I looked for a Debye temperature of 979.9 K, within 30.0 K, among 14 crystals that contain calcium. Each candidate was calculated in turn, using HSE06 in the unnamed plane-wave code.

Earlier calculations give the volume per atom for each candidate:

| candidate | structure | volume per atom (Å³) |
|---|---|---|
| Ca2GaAgSe4 | I-42m | 30.30 |
| BaSrCa2Sb2O | Imm2 | 29.91 |
| BaCa3Sb2O | I4mm | 28.54 |
| CaMgGaAgSe4 | I-4 | 27.88 |
| CaSiF6 | Fm-3m | 15.35 |
| Ca2Ti2O5 | P4/mmm | 12.05 |
| CaMnF6 | Fm-3m | 16.66 |
| Ca2MgHg3O6 | C2/m | 16.02 |
| BaSr3CaO5 | Cm | 17.29 |
| CaHgO2 | R-3m | 17.47 |
| Ba4CaO5 | I4/m | 19.67 |
| Ca2ScBiO6 | R-3 | 13.09 |
| Ca2SiGeO6 | Fm-3m | 9.71 |
| CaSiO3 | cubic perovskite | 9.08 |

Among crystals that contain calcium, a larger volume per atom mostly goes with a lower Debye temperature. That guides the choice here.

The first run was for CaHgO2. It gave a Debye temperature of 229.6 K.

The value was too low, so the next candidate needed a smaller volume per atom. CaSiO3 has 9.08 Å³. Its result was 998.0 K.

This one fits, so I stopped here.